The target is a minimum direct gap of 4.25 eV, within 0.10 eV. There are 12 crystals of space group Cm to choose from. Candidates are calculated one by one, using HSE06 in the unnamed plane-wave code. A separate method was used for the structures. They were relaxed with PBE first. The mean atomic mass is already available for all candidates. The table gives it.

```
candidate   mean atomic mass (u)
AlGaO3                        29
LaScTa2Se8                    98
ScGaO3                        33
LaScTa2S8                     67
ZnSnBi2O6                     70
Zn4CdSnO6                     49
HfCdO3                        68
SiGe11                        69
LaScTa2O8                     56
MgSnBi2O6                     66
MgZnO2                        30
Y2TaAsO8                      47
```

Earlier results for crystals of space group Cm show a trend. Those with a higher mean atomic mass mostly have a smaller minimum direct gap. This guides the choice.

The first candidate is HfCdO3. Its minimum direct gap comes out at 3.71 eV. This lies below the target. A lower mean atomic mass should help. MgSnBi2O6 is taken next, with a mean atomic mass of 66 u. The result is 4.30 eV. This crystal meets the target of 4.25 eV. The search is complete.